The problem is to find which of 11 crystals that contain strontium has a maximum zone-centre phonon frequency without LO shift of 839.1 cm⁻¹, within 20.0 cm⁻¹. The maximum zone-centre phonon frequency without LO shift is calculated with PET-OMAD-S in UPET, for one candidate at a time. The table below gives the mean atomic mass of every candidate, which is known beforehand.

```
candidate	structure	mean atomic mass (u)
SrCu2Si2	I4/mmm	54.2
SrLi4Se2I2	P4/mmm	58.6
SrBiAsO6	P312	51.9
SrW2O6	P-31m	61.3
Sr2CaTe3	P-3m1	99.7
Sr6ZrO8	Fm-3m	49.7
SrNiCl6	R-3m	44.9
SrBi3	Cu3Au type	178.6
Sr2InTlCd4	R-3m	118.0
SrZrO3	cubic perovskite	45.4
SrH2	fluorite	29.9
```

Earlier results for crystals that contain strontium show that those with a higher mean atomic mass mostly have a lower maximum zone-centre phonon frequency without LO shift. This guides the choice of the next candidate.

We begin with Sr6ZrO8, for which the calculation gives 549.4 cm⁻¹. As the result is too low, we proceed to SrH2, whose mean atomic mass of 29.9 u is lower. The calculation gives 851.8 cm⁻¹. This crystal is therefore the one sought, and the search ends here.